**Finding a chosen net spin moment per atom among crystals that contain iron**

The target is a net spin moment per atom of 1.31 μB, within 0.03 μB. There are 10 crystals that contain iron to choose from. Candidates are calculated one by one, using PBEsol in GPAW.

We start from known values. Earlier calculations give the density of states near the Fermi level of all candidates, listed here.

```
candidate	structure	DOS within 0.2 eV of the Fermi level (states/eV per atom)
MnFeMo4B4	P4/m	0.5
Fe2Ni5Pt	Cmmm	0.8
BaFeTeS	Pmm2	1.0
LuFe2B2C	I4/mmm	0.4
Fe2PI	R-3m	1.0
InFeO3	R3m	0.5
MnFeCo3Ni3	P4mm	1.2
FeNiPdPt	P2/m	1.1
Fe2Ge	P6_3/mmc	1.0
Fe3Si	P6_3/mmc	1.2
```

The choice is guided by earlier results. In crystals that contain iron, the density of states near the Fermi level and the net spin moment per atom mostly rise together. A higher density of states near the Fermi level points to a larger net spin moment per atom.

1. The search begins with Fe2PI. The net spin moment per atom is 0.48 μB.
2. That is too low. So the next crystal should have a higher density of states near the Fermi level. The choice is MnFeCo3Ni3, with a density of states near the Fermi level of 1.2 states/eV per atom. It gives 1.32 μB.

The value lies within the tolerance. The crystal we wanted has been found.